Using CP2K with LDA, I determine at which thickness of a hydrogen-capped film with (001) faces the band gap of SiGe (Pmma) is 0.8 eV, to within 0.1 eV. I can run the calculations only at the following settings: 5.5, 11, 16.5 and 22 Å.

Run 1 is at 22 Å. It gives 0.6 eV. 16.5 Å is my second choice: the first run sat at one end of the available settings and returned a value that was too low, so the remaining options all lie on one side. The run with 16.5 Å gives 0.8 eV. This is within the tolerance, so I stop here.